Finding the biaxial strain in its plane that gives Pd2TeSeS2 (single layer) a desired band gap

The question here is at which biaxial strain in its plane the band gap of Pd2TeSeS2 (single layer) reaches 1.10 eV, within 0.02 eV. Calculations with PBE in GPAW with local orbitals are used to answer it. Calculations are available only at the following settings: -1, 0, +1 and +2 %.

We begin at +2 % and obtain 0.85 eV. The opening run was placed at the edge of the range of settings. Its result fell short of the target, which leaves only the settings on one side to explore. Moving to +1 % gives 0.97 eV.

A linear estimate from the last two points puts the target near -0.1 %, so we run at 0 %, the closest setting, and obtain 1.10 eV. The result lies within the tolerance of the target value, so no further runs are needed.